## Which shear strain between [11-20] and [1-100] gives Sc4AlN5 (R-3m) the mean nearest-neighbour distance I want

The question here is which shear strain between [11-20] and [1-100] gives Sc4AlN5 (R-3m) a mean nearest-neighbour distance of 2.155 Å, within 0.001 Å. I calculated it with SevenNet-0+D3(BJ) in SevenNet 0.13.0. The only settings available for runs are 0, +1.2, +2.4 and +3.6 %.

I started at 0 %, which gives 2.182 Å.

The next run uses +1.2 % and gives 2.173 Å. I chose it because the first run, made at the extreme setting, gave a result that was too high, so only settings on one side were left.

Drawing a straight line through the last two results puts the target near +3.6 %. So next is +3.6 %, giving 2.155 Å.

The target of 2.155 Å is met within the tolerance, and the search stops.